The aim is to find the biaxial strain in the (0001) plane at which CaLiGa (P-6m2) has a volume per atom of 21.91 Å³, within 0.04 Å³. Each run is a PBEsol calculation in the unnamed plane-wave code. The choice of setting is restricted to -2.4, -1.6, -0.8 and 0 %.

The first run, at -1.6 %, gives 21.99 Å³. The search moves to -2.4 %, because the value is too high and stretching a crystal usually gives it more volume. At -2.4 % the result is 21.81 Å³. Result: no setting within tolerance. Best available is -1.6 % at 21.99 Å³. The target of 21.91 Å³ falls between -2.4 % and -1.6 %, and a linear fit between them gives about -1.96 %.